Here it is shown how one of 9 crystals of space group R-3m that contain nitrogen can be found with a minimum direct gap within 0.2 eV of 4.0 eV. Each calculation is made with GLLB-SC in GPAW and covers a single candidate. For the relaxation of the crystal structures, which was done before these calculations, r2SCAN had been used. For all candidates, the mean atomic mass is known in advance. It is given in the table below.

| candidate | mean atomic mass (u) |
|---|---|
| SrCN2 | 32 |
| CaCN2 | 20 |
| Ge5SnN8 | 42 |
| NaNbN2 | 36 |
| MgCN2 | 16 |
| CaHfN2 | 62 |
| CaGeN2 | 35 |
| SnCN2 | 40 |
| BaCN2 | 44 |

The choice of candidates can be guided by earlier results for crystals of space group R-3m that contain nitrogen. In those, the minimum direct gap was mostly smaller when the mean atomic mass was higher.

First, SrCN2 is calculated, and a value of 7.2 eV is found. The value is too high. The next candidate is therefore BaCN2, whose mean atomic mass of 44 u is higher, and 6.8 eV is found for it. The result lies above the target. For this reason CaHfN2 is taken next, as its mean atomic mass is higher (62 u). A value of 2.7 eV is obtained. The search ends without a match. From the results obtained so far and the rule used to guide the search, the wanted crystal is expected to have a mean atomic mass between 44 u and 62 u, but none of the untried candidates falls in that range. The closest result, 2.7 eV, was obtained for CaHfN2.